Which of 13 crystals of space group Pm that contain germanium had a shear modulus of 23.5 GPa, within 1.0 GPa? We calculated one candidate after another with SevenNet-l3i5 in SevenNet 0.13.0.

Earlier calculations had given the volume per atom for every candidate, as listed below.

```
candidate    volume per atom (Å³)
PdRu3Si3Ge                   14.3
Co2Pd2Si3Ge                  13.8
CoPt3Ge4                     15.9
HfGeSn2O8                    13.4
Ni3PtGe4                     14.5
Co2Pt2Si3Ge                  13.8
NiPt3Si3Ge                   15.0
Co2Ni2Si3Ge                  12.3
Zr2Hf2Si3Ge                  17.9
CoNiPt2Ge4                   15.1
Pd3PtGe2Sn2                  18.4
ZrGeSn2O8                    12.1
Pd3PtGe4                     16.8
```

We relied on a trend seen earlier for crystals of space group Pm that contain germanium, where those with a larger volume per atom mostly had a lower shear modulus.

First, CoPt3Ge4 was calculated and gave 29.2 GPa. Since the result was too high, we chose Pd3PtGe4, with a larger volume per atom of 16.8 Å³. It gave 23.9 GPa. It met the target of 23.5 GPa, so no further crystals were examined.